Question: which of 9 films with (110) faces that contain titanium reaches a density of states near the Fermi level of 1.20 states/eV per atom, within 0.03 states/eV per atom? Candidates are taken one by one and calculated with r2SCAN in the unnamed code. The table below collects the mean nearest-neighbour distance for every candidate, as found in earlier calculations.

```
candidate	crystal structure	film	mean nearest-neighbour distance (Å)
TiNiGe2(110)	Pmn2_1	9.8 Å	2.4205
TiRu2Si(110)	Heusler	6.3 Å	2.5237
Ti2FeRu(110)	–	8 Å, Ru at the surface	2.5280
Ti(110)	fcc	8.6 Å	2.7809
TiNbC2(110)	P4/mmm	6.6 Å	2.1446
MgTi(110)	CsCl type	7.1 Å	2.8157
TiAlCu2(110)	P4mm	8.3 Å	2.4780
TiMo6(110)	C2/m	8.6 Å	2.5778
Ti10Ta5Bi3P2(110)	–	12 Å, P at the surface	2.7689
```

Among films with (110) faces that contain titanium, a larger mean nearest-neighbour distance has mostly gone with a higher density of states near the Fermi level in earlier results. The search uses this to pick candidates.

We start with Ti2FeRu(110). Its density of states near the Fermi level comes out as 0.65 states/eV per atom. That is below the target, so the next candidate has a larger mean nearest-neighbour distance: MgTi(110), at 2.8157 Å. It gives 1.60 states/eV per atom. From the last two results, a straight line meets the target at a mean nearest-neighbour distance of roughly 2.6946 Å. Among those left, Ti10Ta5Bi3P2(110) is nearest with 2.7689 Å, and its result is 0.81 states/eV per atom. A straight line through the last two results puts the target at a mean nearest-neighbour distance of about 2.7920 Å. Of the crystals left, Ti(110) comes nearest, at 2.7809 Å, and gives 1.21 states/eV per atom. The result is within the tolerance. This is the crystal we were searching for.